The aim of this search is to find the biaxial strain in the (001) plane at which the minimum direct gap of In2SeS (Pm) reaches 1.62 eV, within 0.04 eV. Each setting is checked by a calculation with HSE06@PBE in GPAW 26.7.0. A prior relaxation with PBE+D3(BJ) provided the crystal structures on which these calculations are based. Runs are possible only at the following settings: -2.4, -1.2, 0 and +1.2 %.

The initial run is made at -1.2 % and returns 1.39 eV. This is too low, and a single run does not show which way the setting should move, so a second run follows at +1.2 %. It gives 0.91 eV. From the last two points, a linear estimate places the target at roughly -2.4 %. The run at -2.4 %, the closest setting on offer, returns 1.62 eV. The target is met at -2.4 %, with 1.62 eV, and the workflow finishes after three runs.